## The pressure at which Ni3PtGe4 (Cmmm) attains a chosen lattice parameter b

We ask at which pressure the lattice parameter b of Ni3PtGe4 (Cmmm) reaches 11.888 Å, within 0.010 Å, and answer this with PET-OMat-S calculations in UPET. Runs are available at 0, 2, 4 and 6 GPa and at no other settings.

The first run, at 0 GPa, gives 12.092 Å. The value so far is too high. Since pressure usually shortens the lattice parameters, the next run moved to 2 GPa, which gave 12.011 Å.

The result moved toward the target without reaching it, so the next run goes further, to 4 GPa. It yields 11.939 Å. A straight line through the last two runs reaches the target at about 5.4 GPa. The nearest available setting is 6 GPa, which gives 11.889 Å. The result falls within the tolerance, so this setting is the one we keep.

All of the runs described above are summarised in the following table, in chronological order.

| pressure (GPa) | b (Å) |
|---|---|
| 0 | 12.092 |
| 2 | 12.011 |
| 4 | 11.939 |
| 6 | 11.889 |